Exercise: screening crystals that contain mercury by maximum zone-centre phonon frequency without LO shift

We look for a crystal with a maximum zone-centre phonon frequency without LO shift of 197.3 cm⁻¹, give or take 20.0 cm⁻¹, among 12 crystals that contain mercury. The calculations use PBEsol in VASP 6.6.1 and are done for one candidate at a time. The table below lists the volume per atom for each candidate, taken from earlier calculations.

| candidate | structure | volume per atom (Å³) |
|---|---|---|
| Sr2Hg | I4/mmm | 36.998 |
| InHg3 | I4/mmm | 23.999 |
| LiHg | CsCl type | 17.369 |
| ZnHg3Te4 | Amm2 | 32.886 |
| Na2HgO2 | I4/mmm | 15.432 |
| Cu2HgSiS4 | I-42m | 18.817 |
| ScGaHgO4 | R3m | 12.520 |
| Mg3HgSe4 | P-43m | 26.803 |
| Zn3Hg2Te5 | I-4m2 | 30.491 |
| Cd4HgS5 | R3m | 24.952 |
| NaAgHgTe2 | P-4m2 | 29.549 |
| Hg3Bi | Fm-3m | 25.002 |

Among crystals that contain mercury, a larger volume per atom mostly goes with a lower maximum zone-centre phonon frequency without LO shift, according to earlier results. This helps us choose the next candidate.

1. We start with Sr2Hg. The calculation gives 118.3 cm⁻¹.
2. We are below the target, so we move to Zn3Hg2Te5, with a smaller volume per atom of 30.491 Å³. Its result is 184.8 cm⁻¹.

This is the crystal we were looking for, so the search ends after two runs.